Question: which of 10 crystals that contain indium has a band gap of 0.41 eV, within 0.05 eV? The band gap is calculated with PW91 in SIESTA, one candidate at a time. Earlier calculations give the mean nearest-neighbour distance of each candidate:

| candidate | mean nearest-neighbour distance (Å) |
|---|---|
| Ba3In2Cl2O5 (I4/mmm) | 2.4794 |
| GaIn3As3P (R3m) | 2.5960 |
| AlInO3 (R-3c) | 1.9676 |
| InAs (wurtzite) | 2.6820 |
| Ga5In3N8 (Pm) | 2.0137 |
| YIn3N4 (R-3m) | 2.3897 |
| InAu (P4/mmm) | 3.0473 |
| Sc2InN3 (I4/mmm) | 2.2331 |
| Ga3In2N5 (R3m) | 2.0241 |
| Ga2InAs3 (P3m1) | 2.5267 |

In earlier results for crystals that contain indium, mean nearest-neighbour distances and band gaps mostly move in opposite directions. A larger mean nearest-neighbour distance thus suggests a smaller band gap.

First candidate: Ga2InAs3, with 0.00 eV. The value falls short of the target, so the choice moves to a smaller mean nearest-neighbour distance. YIn3N4 (2.3897 Å) gives 0.39 eV. That is the crystal we were looking for, found after two runs.